### Search of crystals of space group Cm for a set value of volume per atom

This section records a search among 10 crystals of space group Cm for one with a volume per atom of 13.24 Å³, with a tolerance of 0.60 Å³. Candidates are calculated one after another with PBEsol using VASP. The mean atomic mass of each candidate is already known and is listed below.

| candidate | mean atomic mass (u) |
|---|---|
| Al2Ga3Sb5 | 87 |
| AlGa7As5N3 | 58 |
| ZrTi3SO7 | 32 |
| In5SbAs4 | 100 |
| V4AlPd2Bi | 82 |
| Y3Sc2InN6 | 46 |
| LaY3Pt4Bi4 | 168 |
| Ga3InSb3P | 90 |
| Al6GaInAs2P6 | 43 |
| ZrTi3Si8 | 38 |

Previous work on crystals of space group Cm shows that a higher mean atomic mass usually goes with a larger volume per atom. Within crystals of space group Cm, this serves as a guide when choosing which candidate to calculate.

The first calculation, for Al2Ga3Sb5, yields 28.85 Å³. Since the result exceeds the target, ZrTi3SO7 is chosen next for its lower mean atomic mass of 32 u. Its value is 13.00 Å³. Being within the tolerance, this crystal satisfies the search, and no further candidates are examined.